We look for the biaxial strain in the (001) plane at which AlFeCu3Pd3 (P-4m2) has a density of states near the Fermi level of 0.60 states/eV per atom (to within 0.01 states/eV per atom), using PBEsol in VASP. Runs can be performed at 0, +0.8, +1.6 and +2.4 %, but not at any intermediate setting.

We start at +2.4 %, which gives 0.69 states/eV per atom. The first run used an end setting of the range and gave a value that is too high, so only settings on one side remain. We therefore continue with +0.8 %, which gives 0.63 states/eV per atom. By a linear estimate the target lies near 0.00 %. The nearest setting we can use is 0 %, which gives 0.60 states/eV per atom. This is within the tolerance, so the search ends here after three runs.